Worked exercise: from a list of 11 crystals that contain germanium, identify one with a band gap of 1.12 eV, give or take 0.10 eV. The calculations use PBE+D3(BJ) in VASP and are done one by one. Before these calculations were made, each structure was relaxed using PBE.

The table lists the candidates together with their mean atomic masses, which are already known.

```json
[
  {"candidate": "Ge3Sn5Pb2 (Cm)", "mean atomic mass (u)": 122.6},
  {"candidate": "In4SiGe3O14 (R-3m)", "mean atomic mass (u)": 42.2},
  {"candidate": "AlGaGeO5 (Pc)", "mean atomic mass (u)": 31.2},
  {"candidate": "GeO2 (P3_221)", "mean atomic mass (u)": 34.9},
  {"candidate": "Si2GeSn3 (Imm2)", "mean atomic mass (u)": 80.8},
  {"candidate": "GeSnO4 (P2_1/c)", "mean atomic mass (u)": 42.6},
  {"candidate": "SiGeO4 (Ima2)", "mean atomic mass (u)": 27.5},
  {"candidate": "Na4GeCS6 (Cm)", "mean atomic mass (u)": 30.7},
  {"candidate": "SiGeO4 (Cmmm)", "mean atomic mass (u)": 27.5},
  {"candidate": "GeSn3O8 (Immm)", "mean atomic mass (u)": 46.4},
  {"candidate": "Ge3Sn5C2 (Cm)", "mean atomic mass (u)": 83.5}
]
```

We are guided by earlier results for crystals that contain germanium: within this group, a higher mean atomic mass mostly goes with a smaller band gap.

We begin with Si2GeSn3, and its band gap is found to be 0.00 eV. Since the value is too low, we choose GeSn3O8, with a lower mean atomic mass of 46.4 u, and obtain 0.64 eV. The target has not been reached, and so the next choice is GeO2, with a lower mean atomic mass (34.9 u). This gives 3.22 eV. A linear estimate from the last two results points to a mean atomic mass of roughly 44.3 u. Among those not yet tried, GeSnO4 lies nearest with 42.6 u, and we obtain 0.76 eV. The straight line through the last pair of results reaches the target at a mean atomic mass of about 41.5 u. We therefore take In4SiGe3O14, whose mean atomic mass is 42.2 u, and find 1.15 eV. That matches the target of 1.12 eV, so this crystal is the one sought.